Finding the biaxial strain in the (001) plane that gives Si2GeO6 (C222) a chosen volume per atom

The biaxial strain in the (001) plane is adjusted until the volume per atom of Si2GeO6 (C222) lies within 0.020 Å³ of 15.048 Å³. Each run uses CHGNet 0.3.0 as implemented in the chgnet package. The available runs cover the settings -2.4, -1.2, 0, +1.2 and +2.4 %. No other setting can be run.

At 0 %, the result is 14.900 Å³. The last result was too low. The correction follows from the fact that stretching a crystal usually gives it more volume. The next run was made at +1.2 %. This gave 15.006 Å³.

The direction was correct, but the step was too short. At +2.4 %, the result is 15.114 Å³. No available setting gives a result within the tolerance. The target of 15.048 Å³ is bracketed by the neighbouring settings +1.2 % and +2.4 %. Of these, +1.2 % comes closest, with 15.006 Å³. A straight line through the two results meets the target at roughly +1.7 %.